Finding a match in transverse speed of sound among crystals that contain cobalt

Here's a search through 8 crystals that contain cobalt for a transverse speed of sound of 2.67 km/s (tolerance 0.02 km/s). Each transverse speed of sound is a SevenNet-l3i5 calculation in SevenNet 0.13.0, done one candidate at a time. Here is the volume per atom for each candidate, taken from earlier calculations:

| candidate | volume per atom (Å³) |
|---|---|
| Al7Co4Ag3 (P3m1) | 14.8 |
| Co4N (Pm-3m) | 10.3 |
| Co3Ni4Cu (P2/m) | 10.9 |
| Al3Co2Ag2 (Cm) | 15.1 |
| MnCoCu3Pd3 (Pmm2) | 13.7 |
| MnCoNiPt (Pmm2) | 12.7 |
| ZrCo3 (Cu3Au type) | 13.2 |
| CoNiPt2 (Pmmm) | 13.4 |

The earlier results for crystals that contain cobalt point to a trend: a larger volume per atom mostly goes along with a lower transverse speed of sound. That's what guides the choice here. The first calculation is for Al3Co2Ag2. It gives 2.00 km/s. Too low. Moving to a smaller volume per atom, the next candidate is MnCoNiPt (12.7 Å³), which gives 2.66 km/s. It's within the tolerance, so this is the one. Total: two runs.